## The volume per atom of NaLiTaNbO6 (R3) as a function of biaxial strain in the (0001) plane, with a search for a target value

The question is which biaxial strain in the (0001) plane brings the volume per atom of NaLiTaNbO6 (R3) to 11.463 Å³ within 0.020 Å³. I calculate this with PBEsol in VASP. The available settings are -0.75, 0, +0.75 and +1.5 %, and I have no runs between them.

Starting at 0 %, I get 11.346 Å³. Because stretching a crystal usually gives it more volume and the current value is too low, the next setting to try is +0.75 %. It gives 11.469 Å³. With this, the search is done. The result is within the tolerance, and it took two runs.